There are 13 crystals of two elements to choose from, and the target is a longitudinal speed of sound of 3.3 km/s, within 0.2 km/s. Each candidate gets its own PET-OMat-S calculation in UPET 0.3.1.

Known values of mean atomic mass for all candidates are collected below.

\begin{tabular}{lr}
\hline
candidate & mean atomic mass (u) \\
\hline
GaCo (CsCl type) & 64 \\
Sn5C3 (Cm) & 79 \\
VC (rock salt) & 31 \\
HfO2 (fluorite) & 70 \\
SnTe (rock salt) & 123 \\
GaAs (Pa-3) & 72 \\
FeSi2 (P4/mmm) & 37 \\
MgTe (zinc blende) & 76 \\
OsO3 (ReO3 type) & 60 \\
MnCr5 (Cmmm) & 52 \\
Cu3Rh (R-3m) & 73 \\
HfAl3 (I4/mmm) & 65 \\
TaB2 (P6/mmm) & 68 \\
\hline
\end{tabular}

A useful pattern holds for crystals of two elements in earlier results: a higher mean atomic mass mostly comes with a lower longitudinal speed of sound.

First up is Cu3Rh, with a result of 5.1 km/s.

Since the value is above the target, Sn5C3 follows, its mean atomic mass of 79 u being higher. It returns 4.2 km/s.

Above the target, then. Next in line is SnTe, chosen for its higher mean atomic mass of 123 u, and it gives 3.3 km/s.

This is the crystal the search was looking for, found after three runs.